At what biaxial strain in the (0001) plane does the density of Zn2Cd2Te3Se (R3m) reach 5.746 g/cm³, within 0.010 g/cm³? Calculations with Stillinger-Weber in LAMMPS 22 Jul 2025 answer this. Calculations can be done for -3.6, -2.4, -1.2 and 0 % and for no other setting.

A first calculation at -2.4 % gives 5.917 g/cm³. Current value: too high. Because stretching a crystal usually lowers its density, we move to 0 %. Result: 5.740 g/cm³. This is within the tolerance. The search ends.